Using PET-OMat-S in UPET, we calculate the volume per atom of 12 crystals of space group Cm one at a time until one comes to 12.63 Å³, within 0.80 Å³. The table below gives the known mean atomic mass of each candidate.

```
candidate      mean atomic mass (u)
Zn2HgPbTe4                      131
Sc2Al2GaInN6                     34
HfTiO4                           48
AlGa3Sb3P                        79
Zr8C3N5                          52
Si14GeSn                         37
KScAl2Au2                        89
Al2GaIn3As3P3                    65
B4AsN3                           20
Ga2In2Sb3As                     101
In6As5P                          91
Au4AsP5                         102
```

The choice is guided by what earlier results show for crystals of space group Cm, namely that a higher mean atomic mass mostly comes with a larger volume per atom. The search begins with KScAl2Au2, which gives 22.27 Å³. That is too high, so next we take a crystal with a lower mean atomic mass: Zr8C3N5, whose mean atomic mass is 52 u. It gives 12.50 Å³. This result is within the tolerance of the target value, so the search stops, having needed two runs.